Searching crystals that contain zinc for a target minimum direct gap

This search goes through 12 crystals that contain zinc to find one with a minimum direct gap of 2.84 eV within 0.20 eV. Candidates are calculated one by one using rSCAN in GPAW. The geometries come from an earlier relaxation with PBE.

For every candidate, the mean atomic mass is known beforehand and listed here.

```
candidate      structure  mean atomic mass (u)
ZnHgS2              P3m1                    83
MgZnO2              R-3m                    30
MgZnAl4O8          F-43m                    23
ZnTe            wurtzite                    96
Mg3ZnHg2Te6         P3m1                   109
CaZnF4            P4/mmm                    30
ZnCd2Te3            P3m1                   112
ZnTe         zinc blende                    96
ZnCd3Te2Se2           Cm                   102
V2Zn2O7             C2/m                    31
Cs2Zn3SeN2        P6/mmm                    71
ZnHgTeSe            Pmm2                   118
```

Among crystals that contain zinc, a higher mean atomic mass mostly goes with a smaller minimum direct gap, according to earlier results. That helps us decide which candidate to try.

1. For Mg3ZnHg2Te6, the first crystal we try, the result is 0.88 eV.
2. Since the result is too low, the next candidate should have a lower mean atomic mass. We take Cs2Zn3SeN2 (71 u) and get 0.55 eV.
3. The result for Cs2Zn3SeN2 breaks the rule of thumb, a reminder that the mean atomic mass is not the only factor. The search continues. To bring the result up, we choose MgZnAl4O8, whose mean atomic mass of 23 u is lower. Its result is 4.99 eV.
4. We are above the target. The next crystal, MgZnO2, has a higher mean atomic mass (30 u) and gives 3.44 eV.
5. Fitting a straight line to the last two results gives a mean atomic mass of about 33 u. The best match left is V2Zn2O7 (31 u), which comes out at 2.76 eV.

With this result, the crystal we were after has been found.